Calculations with rigid-ion Morse, carried out in LAMMPS, are used to find the pressure at which SiGeO4 (Cmmm) has a lattice parameter b of 6.176 Å, to within 0.003 Å. At settings other than 0, 2, 4, 6 and 8 GPa, no runs could be done.

Starting at 8 GPa, one obtains 6.131 Å. It is known that pressure usually shortens the lattice parameters. With the current value too low, the search therefore moves to 4 GPa, where the result is 6.159 Å. A straight line fitted through the two latest points meets the target near 1.6 GPa. The closest setting available, 2 GPa, yields 6.174 Å. The deviation from the target is now within the tolerance, and the search is concluded.